Tuning the density of Ba2YNbO6 (Fm-3m) through the biaxial strain in the (110) plane

For Ba2YNbO6 (Fm-3m), where does the density hit 5.988 g/cm³, to within 0.010 g/cm³, as we vary the biaxial strain in the (110) plane? We find out with PBE in the unnamed plane-wave code. Now, runs can be done at -1.5, -0.75, 0, +0.75 and +1.5 %, but not at any other setting.

We start at 0 %, which gives 5.959 g/cm³. The value so far is too low, and since stretching a crystal usually lowers its density, the next setting to try is -0.75 %, which gives 6.015 g/cm³. Here the search ends without a setting that works. The target of 5.988 g/cm³ lies between the results for -0.75 % and 0 %, which are neighbours among the available settings, but neither result is within the tolerance. The closer of the two is -0.75 %, with 6.015 g/cm³, and a straight line between the two results would reach the target at about -0.39 %.